The aim is a density of 5.46 g/cm³ (tolerance 0.01 g/cm³) for Cd2TeS (P3m1), to be reached by adjusting the biaxial strain in the (0001) plane. All runs are carried out with UPET 0.3.1 at the PET-OMAD-S level. Runs are limited to the following settings: -0.75, 0, +0.75 and +1.5 %.

The first run, at −0.75 %, gives 5.51 g/cm³.

Because stretching a crystal usually lowers its density, a value that is too high indicates on which side the search should continue. Accordingly, +0.75 % is tried next, and 5.41 g/cm³ is obtained.

The last two runs, joined by a straight line, put the target at roughly 0.00 %. The run is made at 0 %, the nearest available setting, and gives 5.46 g/cm³.

The target of 5.46 g/cm³ is thus reached within the tolerance, and the search ends here.